## Screening crystals of space group P-3m1 for a target net spin moment per atom

Which of 13 crystals of space group P-3m1 has a net spin moment per atom of 0.546 μB (tolerance 0.080 μB)? Candidates are evaluated sequentially with PBEsol in FLEUR. All structures had been relaxed with PBE prior to these calculations. The density of states near the Fermi level of the candidates, known from previous calculations, is listed below.

```
candidate  DOS within 0.2 eV of the Fermi level (states/eV per atom)
TiAl2PbO6                                                      0.336
MnCrP2                                                         0.619
VCrAs2                                                         0.687
TiCrTe2                                                        0.646
TiCrO2                                                         0.812
Fe3Co2Ni                                                       1.242
VMoTe2                                                         0.599
FeNi5                                                          1.396
Fe3Co2Pt                                                       1.099
MnFe3Co2                                                       0.946
VMnAs2                                                         0.761
VMnSb2                                                         0.919
CrWN2                                                          0.679
```

Earlier results for crystals of space group P-3m1 show that a higher density of states near the Fermi level mostly accompanies a larger net spin moment per atom. This trend guides the choice of candidates. For TiCrTe2, the first candidate, the calculated net spin moment per atom is 0.972 μB. Since the result is too high, the next candidate has a lower density of states near the Fermi level. VMoTe2, with 0.599 states/eV per atom, gives 0.248 μB. The value falls short of the target. MnCrP2, whose density of states near the Fermi level is higher at 0.619 states/eV per atom, is calculated next. It gives 0.326 μB. The search ends without a match. Based on the results so far and the rule guiding the search, the sought crystal should have a density of states near the Fermi level between 0.619 states/eV per atom and 0.646 states/eV per atom, but none of the untried candidates falls in this range. The closest result is that of MnCrP2, with 0.326 μB.